# Searching crystals of two elements for a target minimum direct gap

The task is to find, among 12 crystals of two elements, a crystal whose minimum direct gap is 0.90 eV within 0.10 eV. Each candidate is calculated in turn with PBEsol, using GPAW.

From earlier calculations, the candidates have the following formation energies:

| candidate | structure | formation energy (eV/atom) |
|---|---|---|
| Ga2Se3 | Cc | −0.5647 |
| MgO | zinc blende | −2.6126 |
| In2O3 | Pbcn | −1.6198 |
| CuBr | P6_3/mmc | −0.2846 |
| GeO2 | I-42d | −1.6281 |
| FeP4 | C2/c | −0.4847 |
| Bi2O3 | Fdd2 | −1.1668 |
| GeF2 | P2_12_12_1 | −2.0729 |
| Si3N4 | Fd-3m | −1.1016 |
| TiO2 | P4_12_12 | −2.9853 |
| Te8O | C2 | −0.0928 |
| Y2O3 | C2/m | −3.6498 |

Among crystals of two elements, a higher formation energy mostly goes with a smaller minimum direct gap, as earlier results show. The search uses this to pick candidates.

The first candidate is MgO, with a minimum direct gap of 3.48 eV.

This is too high, so the next candidate has a higher formation energy: Ga2Se3, at −0.5647 eV/atom. It gives 1.04 eV.

From a straight line through the two latest results, the target lies at a formation energy of roughly −0.4472 eV/atom. We take FeP4, with −0.4847 eV/atom, and obtain 0.96 eV.

The match is within the tolerance, so the search over crystals is complete.